### Finding the pressure at which HfTaSnS6 (P3m1) reaches a given lattice parameter c

We wish to determine the pressure for which HfTaSnS6 (P3m1) has a lattice parameter c of 16.7948 Å, allowing a tolerance of 0.0400 Å. Each trial is a calculation with PBE+D3(BJ), carried out in VASP 6.6.1. Only the settings 0, 1, 2, 3 and 4 GPa may be used for runs. Intermediate values are not accessible.

We begin at 0 GPa, which yields 17.3275 Å.

We know from physics that pressure usually shortens the lattice parameters. With the present value too high, the appropriate next setting is 2 GPa, and the calculation there gives 16.8043 Å. This value is close enough to 16.7948 Å, and the search is complete after two runs.